## Determination of the biaxial strain in the (10-10) plane that sets the band gap of SrBi2O6 (P-31m)

At which biaxial strain in the (10-10) plane does the band gap of SrBi2O6 (P-31m) come to 1.31 eV, to within 0.01 eV? Calculations with LDA in VASP are used to find out. The calculations were performed on structures previously relaxed with HSE06. Only the settings 0, +1.5, +3 and +4.5 % can be run.

At +4.5 %, the calculated value is 1.27 eV. Run 1 was made at an extreme setting. Its result falls short of the target, which leaves the settings on one side as the only candidates. +1.5 % follows and yields 1.35 eV. The linear estimate is +3.0 %. The next run is therefore at +3 %, and it gives 1.31 eV. This meets the target of 1.31 eV within the tolerance, and the search stops here.